The objective is to find, among 11 crystals of space group P-3m1, a crystal whose density is 3.802 g/cm³ within 0.300 g/cm³. Each candidate is calculated separately with PBE+D3(BJ) in VASP 6.6.1.

Each candidate is listed below together with its known mean atomic mass.

```
candidate,mean atomic mass (u)
ZnAl2SnO6,33
Pt3SnS8,80
ZrPt2Se6,106
Ga2S3,47
Al2SeS,41
Al2S3,30
SnTeSe,108
WAsBr,113
Re2TeSe3,123
In2S3,65
Pt2TeSe3,126
```

Earlier results for crystals of space group P-3m1 show that those with a higher mean atomic mass mostly have a higher density. This guides the choice of the next candidate.

The first candidate is Al2S3, whose density comes out as 2.748 g/cm³.

Since the result falls short of the target, the next candidate should have a higher mean atomic mass. This is Ga2S3 (47 u), which gives 4.136 g/cm³.

A linear estimate from the last two results places the target near a mean atomic mass of 43 u. The closest remaining candidate is Al2SeS, at 41 u. Its result is 2.987 g/cm³.

Outcome: the target of 3.802 g/cm³ was not reached. Taken together with the guiding rule, the results so far place the wanted mean atomic mass between 41 u and 47 u. No candidate not yet tried has a value in that interval, and the search has accordingly been stopped. The closest value obtained was 4.136 g/cm³, for Ga2S3.